# Searching crystals that contain bismuth for a chosen electronic permittivity

The task is to find which of 11 crystals that contain bismuth has an electronic permittivity of 5.34, to within 0.20. Calculations with r2SCAN in the unnamed plane-wave code give the electronic permittivity of one candidate at a time.

The table below collects the minimum direct gap of every candidate, taken from earlier calculations.

```
candidate,structure,minimum direct gap (eV)
NbBiO4,P-1,3.06
NaZr2BiO6,R3,3.73
BiO2,C2/c,1.75
NaLi2Bi3S6,C2/m,1.82
RbBiF6,R-3,3.95
BaBiAsO6,P312,2.30
NaTi2BiO6,R3,3.19
KBiTe2,R-3m,1.63
Bi2SO2,Pnnm,1.65
AlBiO3,R3c,3.53
TaNbBi2O8,P2,2.71
```

For crystals that contain bismuth, earlier results link a larger minimum direct gap to a lower electronic permittivity in most cases, and the search relies on this link.

1. For the first candidate, Bi2SO2, the calculation gives 9.20.
2. Too high, so we pick a crystal with a larger minimum direct gap. The choice is NaTi2BiO6, at 3.19 eV, which gives 5.92.
3. The last two results, joined by a straight line, reach the target at a minimum direct gap of about 3.46 eV. Next comes AlBiO3, the closest left at 3.53 eV, which gives 5.43.

This matches the target of 5.34, and the search stops after three runs.